Aim: among 10 crystals of space group P-4m2, find one with a lattice parameter a of 3.8807 Å (tolerance 0.0400 Å). Each candidate is calculated in turn with r2SCAN+D3(BJ)-ATM, using the unnamed code.

Each candidate's mean atomic mass, known beforehand, is listed below.

```
candidate  mean atomic mass (u)
ZnCdTe2                   108.2
Zn3CdTe4                  102.4
LaNbO4                     49.3
CdHg3Te4                  153.1
ScNbO4                     33.6
InCuSe2                    84.1
YNbO4                      41.0
In2PN                      68.7
Zn2SeS                     60.4
LuNbO4                     55.3
```

In earlier results for crystals of space group P-4m2, a larger lattice parameter a was mostly found together with a higher mean atomic mass. This steers the choice.

The first crystal calculated is Zn3CdTe4, giving 4.3686 Å. Going to a lower mean atomic mass because the value is too high: LuNbO4, mean atomic mass 55.3 u, result 3.5409 Å. The last two results, joined by a straight line, meet the target at a mean atomic mass of about 74.6 u. Of the remaining crystals, In2PN (68.7 u) is closest. It gives 3.8508 Å. Match found: this is the crystal that was looked for. Search closed.